**Selection by work function among films that contain tantalum**

Target for this search: a work function of 4.81 eV, within 0.04 eV, among 11 films that contain tantalum. The candidates are calculated one by one with r2SCAN in the unnamed plane-wave code. For each candidate, the mean nearest-neighbour distance is available from earlier work and is summarised here.

```
candidate             crystal structure                    film  mean nearest-neighbour distance (Å)
TaW(100)                           Cmmm                   8.0 Å                               2.6735
Ta5W4Mo(101)                     P4/mmm                  12.6 Å                               2.7044
TaAl3(100)                       I4/mmm                   7.7 Å                               2.6941
TiTaNbC3(11-20)                    P3m1                   6.2 Å                               2.0834
Ta2WCN2(010)                       Amm2                   8.8 Å                               2.1484
TaCo3(111)                   Cu3Au type                   8.3 Å                               2.4809
TiTa3(110)                        Fm-3m                   7.0 Å                               2.7614
Ta2Ni5Pd5Si5Ge3(100)                  –  8 Å, Ta at the surface                               2.3646
Ta2AlC(10-10)                  P6_3/mmc                   8.0 Å                               2.2792
Ti2Ta3C5(110)                         –  8 Å, Ti at the surface                               2.0115
Zr2TaN3(10-10)                        –  8 Å, Ta at the surface                               2.1872
```

For films that contain tantalum, previous results indicate that the work function is mostly larger when the mean nearest-neighbour distance is larger. This is used to order the candidates.

First, Ta2Ni5Pd5Si5Ge3(100) was calculated, giving 4.37 eV.

The result falls short of the target. The next candidate is therefore TaW(100), whose mean nearest-neighbour distance is larger at 2.6735 Å. Its result was 3.96 eV.

The result for TaW(100) moved away from the target, contrary to the rule of thumb. The mean nearest-neighbour distance is evidently not the sole factor. The search continues. As the value is too low, the search moved to a larger mean nearest-neighbour distance, choosing TiTa3(110) (2.7614 Å). The calculation gave 4.83 eV.

The result matches the target of 4.81 eV, so this is the crystal that was looked for. The search took three runs.